**Selection of a crystal with a given work function from films that contain palladium**

A work function of 4.028 eV, within 0.060 eV, is looked for among 10 films that contain palladium. Candidates are calculated singly with r2SCAN in VASP 6.6.1.

Values of mean nearest-neighbour distance, known for each candidate from previous calculations, are summarised in the following table.

```
candidate       crystal structure    film  mean nearest-neighbour distance (Å)
NiPdGe2(010)               Pmc2_1  12.0 Å                                2.400
Lu2Pd2Pb(100)              P4/mbm  11.5 Å                                2.832
In2Pd(010)                 I4/mmm   7.3 Å                                2.828
CoNiPdSi6(100)               Imm2   7.7 Å                                2.328
SrPd2Ge2(100)              I4/mmm   6.5 Å                                2.623
Ni4Pd(001)                   C2/m  10.6 Å                                2.437
Pd4Se(001)                P-42_1c   5.6 Å                                2.403
Ag2PdO2(010)                 Immm   4.6 Å                                2.143
PdTe(10-10)             NiAs type  14.4 Å                                2.766
Pd2SiGe(010)               Pmc2_1  18.5 Å                                2.451
```

The candidates were chosen with the help of a trend seen in earlier results for films that contain palladium: where the mean nearest-neighbour distance is larger, the work function is mostly smaller.

The search is started with CoNiPdSi6(100). Its work function is found to be 4.936 eV. Too high a value is found, so the search moves to a larger mean nearest-neighbour distance. For SrPd2Ge2(100), with 2.623 Å, 3.621 eV is obtained. Following a straight line through the last two results, a mean nearest-neighbour distance of about 2.532 Å should fit. Pd2SiGe(010), with 2.451 Å, is the nearest remaining and gives 4.342 eV. Search outcome: no match. According to the guiding rule and the values computed so far, the wanted crystal should have a mean nearest-neighbour distance in the range 2.451 Å to 2.623 Å. No candidate left untested falls within this range. The closest value, 4.342 eV, was given by Pd2SiGe(010).